The aim is to find, among 8 tellurium-doped crystals, a crystal whose maximum gap near the Fermi level is 0.289 eV within 0.060 eV. Each candidate is calculated in turn with PBE in CP2K. Earlier calculations provide the distance to the site's neighbours for every candidate. The following table collects these values.

| candidate | crystal structure | defect | mean distance to neighbours (Å) |
|---|---|---|---|
| AlP | wurtzite | Te-doped, cell of 36 atoms | 2.68 |
| PbS | rock salt | Te-doped, cell of 32 atoms | 3.15 |
| Al2SbAs | P-4m2 | Te-doped, cell of 32 atoms | 2.78 |
| GaP | zinc blende | Te-doped, cell of 32 atoms | 2.69 |
| Al4SbAs3 | Pmm2 | Te-doped, cell of 32 atoms | 2.76 |
| AlGa2As3 | P3m1 | Te-doped, cell of 24 atoms | 2.73 |
| MgH2SeO5 | C2/c | Te-doped, cell of 36 atoms | 1.88 |
| WS2 | – | Te-doped, sheet, cell of 36 atoms | 2.75 |

We rely on a trend found in earlier results for tellurium-doped crystals. A larger distance to the site's neighbours there mostly comes with a smaller maximum gap near the Fermi level. This trend informs which candidate to try.

1. The first calculation, for Te-doped GaP, gives 1.194 eV.
2. The result is above the target. A larger distance to the site's neighbours is chosen next: Te-doped Al2SbAs, with 2.78 Å, which gives 0.811 eV.
3. Too high a result calls for a larger distance to the site's neighbours. The candidate Te-doped PbS, at 3.15 Å, gives 0.342 eV.

The result agrees with the target of 0.289 eV within the tolerance. This crystal is the one looked for.